Cs2HgBiF6 (Fm-3m): pressure needed for a given lattice parameter a

At which pressure does Cs2HgBiF6 (Fm-3m) have a lattice parameter a of 9.41 Å? Tolerance 0.02 Å. Runs use PET-MAD-S 1.6 in UPET. Settings are limited to 0, 1, 2, 3 and 4 GPa. Other values cannot be run.

Started at 0 GPa. Result: 9.64 Å. The result is too high. From physics, pressure usually shortens the lattice parameters. So the search goes to 2 GPa. It gives 9.47 Å. By a straight line through the last two points, the target lies at about 2.7 GPa. The run at 3 GPa, the closest setting available, gives 9.40 Å. This is within the tolerance of the target. The search ends.